### The pressure at which Si5SnC6 (P3m1) reaches a target lattice parameter c

We look for the pressure at which the lattice parameter c of Si5SnC6 (P3m1) reaches 15.635 Å within 0.007 Å, and answer this with PET-OMat-S calculations in UPET 0.3.1. Calculations are possible at 0, 1.5, 3, 4.5 and 6 GPa and at no intermediate or further settings.

The search begins at 0 GPa, where the result is 15.676 Å. The value so far is too high. Since pressure usually shortens the lattice parameters, the next run moves to 3 GPa, which gives 15.600 Å. Drawing a straight line through the last two results, we expect the target at about 1.6 GPa. The nearest setting, 1.5 GPa, yields 15.637 Å. This lies within the tolerance of the target, so the search ends.